The question here is which of 11 crystals of space group R3m that contain arsenic has a minimum optical phonon frequency of 34.9 cm⁻¹ to within 1.0 cm⁻¹. We calculate the minimum optical phonon frequency candidate by candidate with PBEsol, using VASP. The volume per atom of each candidate is known from earlier calculations and is listed below.

```
candidate  volume per atom (Å³)
CuGeAsSe                  21.51
In5As4P                   27.67
Al5As4P                   22.41
Ga5As4P                   22.14
CuSiAsS                   18.77
ZnCdAsI                   30.28
ZnAlAsSe                  22.65
Tl3AsS3                   25.67
Mg2AsCl                   25.95
AlBBiAs                   21.82
In2SbAs                   31.39
```

Among crystals of space group R3m that contain arsenic, a larger volume per atom has mostly gone together with a lower minimum optical phonon frequency in earlier results. This trend guides which candidate we try next. The first candidate is ZnAlAsSe, with a minimum optical phonon frequency of 61.8 cm⁻¹. The value lies above the target, so we move to ZnCdAsI, whose larger volume per atom of 30.28 Å³ should help. It gives 36.5 cm⁻¹. The last two results, joined by a straight line, suggest a volume per atom of about 30.76 Å³. Among the remaining crystals, In2SbAs with 31.39 Å³ is closest. Its result is 35.4 cm⁻¹. This is within the tolerance of the target value, so this crystal is the one we were looking for, found after three runs.